### On the biaxial strain in the (001) plane required for a prescribed minimum direct gap of Li3SbO4 (I4/mmm)

We determine the biaxial strain in the (001) plane at which the minimum direct gap of Li3SbO4 (I4/mmm) reaches 2.769 eV to within 0.010 eV, using r2SCAN calculations performed with the unnamed plane-wave code. The crystal structures entering these calculations had been optimized with PBEsol. In the present work, only the settings 0, +0.8, +1.6 and +2.4 % were accessible to calculation.

We begin at 0 %, which gives 2.916 eV. A result that is too high at the outermost setting leaves only one direction open. The subsequent run therefore used +0.8 %, for which the value was 2.843 eV. A linear estimate based on the last two runs places the target near +1.61 %. The closest available setting is +1.6 %, which yields 2.771 eV. With this result inside the tolerance, the search is complete after three runs in total.